The strain along [010] under uniaxial stress at which Pt3Ge2 (Cmcm) reaches a target volume per atom

For Pt3Ge2 (Cmcm), we search for the strain along [010] under uniaxial stress that gives a volume per atom of 16.67 Å³, within 0.01 Å³, using SevenNet-0 as implemented in SevenNet 0.13.0. We compute this quantity only at -2.4, -1.2, 0, +1.2 and +2.4 %.

At 0 %, the calculation yields 16.63 Å³.

So far the value is too low. The known trend that stretching a crystal usually gives it more volume points toward +2.4 %, and the run there produces 16.70 Å³.

From a linear estimate, the target lies at about +1.4 %. The nearest setting we can use is +1.2 %, and it yields 16.66 Å³.

The result meets the tolerance, and no further runs are needed.